# Finding the biaxial strain in the (001) plane at which MgTi2O4 (spinel) reaches a target volume per atom

The question addressed here is which biaxial strain in the (001) plane brings the volume per atom of MgTi2O4 (spinel) to 10.753 Å³, to within 0.010 Å³, and it is answered by a series of r2SCAN calculations with VASP. Runs are available at -2.4, -1.6, -0.8 and 0 % and at no other setting.

The search opens with a run at 0 %, which gives 10.821 Å³. As the current result is too high and stretching a crystal usually gives it more volume, the search continues on the side this indicates, with −1.6 %. That run gives 10.674 Å³. A linear estimate based on the two latest runs puts the target near −0.74 %. Running at −0.8 %, the nearest available setting, we obtain 10.750 Å³. This lies within the tolerance around the target of 10.753 Å³, so the search ends here after three runs.